Task: find the biaxial strain in the (110) plane at which the mean nearest-neighbour distance of GaNi4CuSe8 (F-43m) reaches 2.4381 Å, within 0.0010 Å. Calculations use MACE-MPA-0 in MACE 0.3.16. Only -1.5, -0.75, 0, +0.75 and +1.5 % are available as settings for the runs.

Run 1 at 0 %: 2.4320 Å. The result so far is too low, and stretching a crystal usually moves its atoms apart. On that basis the search continues with +0.75 %, which returns 2.4353 Å. A straight line through the two latest points meets the target near +1.39 %, so +1.5 % is chosen. Result: 2.4383 Å. This agrees with the target within tolerance, which ends the search.